### Biaxial strain in the (0001) plane needed for a chosen maximum atomic spin moment in Co2Cu3 (R-3m)

Question: at which biaxial strain in the (0001) plane does the maximum atomic spin moment of Co2Cu3 (R-3m) come to 1.388 μB, within 0.010 μB? I answer it with LDA calculations in SIESTA 5.4.2. Structural relaxation was done separately, with PBEsol. My choice is limited to -3, -1.5, 0, +1.5 and +3 %.

I start at 0 %. It gives 1.420 μB. Too high. One run does not show which way to go, so I try +1.5 %. It gives 1.454 μB.

The last two points, joined by a straight line, put the target near -1.4 %. Closest available: -1.5 %. It gives 1.367 μB. I found no setting within the tolerance. Between the neighbours -1.5 % and 0 % the result passes 1.388 μB, at about -0.9 % if I draw a straight line. The nearer of the two is -1.5 %, with 1.367 μB.

I collect all runs in the table below, earliest first.

```
strain (%)	max. spin moment of an atom (μB)
0	1.420
1.5	1.454
-1.5	1.367
```